The task is to find a crystal with a mean nearest-neighbour distance of 2.002 Å, within 0.030 Å. There are 13 crystals of space group Imm2 to choose from. We calculate them one by one with r2SCAN in VASP 6.6.1.

The table gives the known mean atomic mass of each candidate.

| candidate | mean atomic mass (u) |
|---|---|
| In2Sb2Te3Se3 | 109 |
| Cu2SiSeS2 | 50 |
| AlIn2As2P | 73 |
| Mg5Te2Se2S | 57 |
| Ga5Sb4N | 85 |
| In2SeS2 | 75 |
| Si4GeC5 | 25 |
| HfTiNbN3 | 60 |
| ZnAl2In2CdO8 | 42 |
| LiNO2 | 13 |
| HfTi2MoN2 | 66 |
| B3Sb2As | 58 |
| Al3As2N | 41 |

For crystals of space group Imm2, earlier results link mean atomic mass and mean nearest-neighbour distance. Where the mean atomic mass is higher, the mean nearest-neighbour distance is mostly larger too. This helps us pick candidates. Our first choice is In2Sb2Te3Se3. The calculated mean nearest-neighbour distance is 2.907 Å. The value is above the target. Next comes ZnAl2In2CdO8, whose mean atomic mass is lower at 42 u. The result is 1.982 Å. With this crystal the search is complete.